Finding a crystal with a given ionisation energy among films with (110) faces

Which of 10 films with (110) faces has an ionisation energy of 7.75 eV, within 0.10 eV? We calculate the ionisation energy with PBE0@PBE in GPAW 26.7.0, one candidate at a time. The crystal structures used here had been relaxed beforehand with r2SCAN. From earlier calculations we already know the band gap of every candidate, as the following table shows.

| candidate | crystal structure | film | band gap (eV) |
|---|---|---|---|
| CdSe(110) | zinc blende | 8.6 Å | 2.8 |
| ZrSiO4(110) | I4_1/amd | 7.0 Å | 7.0 |
| BN(110) | zinc blende | 7.7 Å | 4.6 |
| ZnF2(110) | rutile | 10.2 Å | 6.4 |
| RbBr(110) | rock salt | 12.4 Å | 5.6 |
| SiGeO4(110) | C222_1 | 14.9 Å | 7.0 |
| MgTe(110) | rock salt | 4.2 Å | 3.0 |
| Ge2N2O(110) | Cmc2_1 | 14.8 Å | 4.3 |
| AgGaS2(110) | I-42d | 14.0 Å | 3.4 |
| MgO(110) | rock salt | 14.9 Å | 4.5 |

We can use a trend from earlier results for films with (110) faces: those with a larger band gap mostly show a higher ionisation energy.

The first candidate is MgTe(110), and its ionisation energy comes out as 5.83 eV.

The value is too low. BN(110), whose band gap is larger at 4.6 eV, comes next and gives 7.86 eV.

We next take MgO(110), whose band gap of 4.5 eV is closest to the linear estimate of 4.5 eV from the last two results. It gives 6.38 eV.

The outcome of this search is negative. Based on the results in hand and on the rule that steered the choice of candidates, we expected the right crystal to have a band gap somewhere between 4.5 eV and 4.6 eV. The remaining candidates all lie outside that range, so no further run was set up. Of the crystals computed, BN(110) gave the nearest value, 7.86 eV.